## Selecting a crystal from the crystals that contain sulfur by its density

To find a crystal among 14 crystals that contain sulfur with a density of 6.7 g/cm³ (within 0.1 g/cm³), candidates were calculated one after another at the PET-MAD-S 1.6 level using UPET.

The previously known mean atomic masses of the candidates are collected in the following table.

```
candidate,structure,mean atomic mass (u)
Ti2CS,P6_3/mmc,34.95
AgGePS,R3m,60.88
Sn2SeS3,R-3m,68.76
Na6CS,P-6m2,22.75
Ga2TeS2,I4/mmm,66.23
Ba2Cu2CS,P-6m2,74.30
Pb5SeS4,R-3m,124.32
Ge2SeS,P4/nmm,64.07
GaCuTeS,Cc,73.23
Zn3Pb3Se4S2,P4mm,99.81
ScCuSeS,Pmm2,54.88
Sr3CaS4,Pm-3m,53.90
Zn2CdSeS2,Imm2,64.38
Cd4TeSe2S,Pmm2,95.91
```

In earlier results for crystals that contain sulfur, crystals with a higher mean atomic mass mostly had a higher density as well, which guides the selection here. The first candidate is GaCuTeS, with a calculated density of 5.4 g/cm³. With the result below the target, we turned to Cd4TeSe2S, whose mean atomic mass of 95.91 u is higher, and found 5.4 g/cm³. The value lies below the target, and the next candidate, Pb5SeS4, has a higher mean atomic mass of 124.32 u. It yields 7.6 g/cm³. The value lies above the target, and the next candidate, Zn3Pb3Se4S2, has a lower mean atomic mass of 99.81 u. It yields 6.8 g/cm³. The search therefore ends with this crystal, which is the one that was sought.